We search 12 crystals of space group R3m that contain arsenic for a transverse speed of sound of 1.19 km/s, within 0.04 km/s, running PET-MAD-S 1.6 in UPET for one candidate at a time. The mean atomic masses of all candidates are available beforehand and listed here:

| candidate | mean atomic mass (u) |
|---|---|
| In7Sb6As | 114.9 |
| Al3Ga4As7 | 63.2 |
| AlIn3Sb2As2 | 95.6 |
| K4BeAsP | 38.8 |
| GaInSbAs | 95.3 |
| Bi7As | 192.2 |
| Al7Sb6As | 71.0 |
| Al3B2AsP4 | 30.1 |
| GaInBiAs | 117.1 |
| AlIn4As2P3 | 72.9 |
| In2SbAs | 106.6 |
| Ga7Sb6As | 92.4 |

Earlier results for crystals of space group R3m that contain arsenic show that those with a higher mean atomic mass mostly have a lower transverse speed of sound. We use this to guide the choice.

First up is Al3B2AsP4, which gives 4.68 km/s. That result is too high, so a crystal with a higher mean atomic mass comes next: Bi7As, whose mean atomic mass is 192.2 u. It gives 1.21 km/s. The result is close enough to 1.19 km/s, so we have found the crystal we were after.